Locating the biaxial strain in the (001) plane at which C (diamond) attains a target mean nearest-neighbour distance

Objective: the biaxial strain in the (001) plane at which C (diamond) has a mean nearest-neighbour distance of 1.524 Å, to within 0.001 Å. Method: PBEsol as implemented in GPAW 26.7.0. Calculations are available only at the following settings: -1.6, -0.8, 0, +0.8 and +1.6 %.

The first run, at 0 %, gives 1.538 Å. The result so far is too high. Given that stretching a crystal usually moves its atoms apart, -1.6 % is chosen next and yields 1.524 Å. As this is within tolerance of the target value, no further runs are needed.